Using SevenNet-0+D3(BJ) in SevenNet, we search for the biaxial strain in the (0001) plane at which the density of AlGa4As4P (R3m) comes to 4.775 g/cm³, allowing a deviation of 0.010 g/cm³. The setting must come from the list -2, -1, 0, +1 and +2 %, as these are the only values at which a run is possible.

We begin at 0 % and obtain 4.744 g/cm³.

So far the value is too low. Given that stretching a crystal usually lowers its density, the search turns to -2 %, where the calculation yields 4.863 g/cm³.

Since the target falls between the values at -2 % and 0 %, the next run goes to -1 %, which lies between them. We obtain 4.803 g/cm³.

The search ends without a setting inside the tolerance. The results for -1 % and 0 %, which are adjacent, bracket the target 4.775 g/cm³. Of these, -1 % comes closest and gives 4.803 g/cm³. Interpolating linearly between them yields about -0.5 % for the target.

The runs discussed so far are summarised in the following table, in chronological order.

| strain (%) | density (g/cm³) |
|---|---|
| 0 | 4.744 |
| -2 | 4.863 |
| -1 | 4.803 |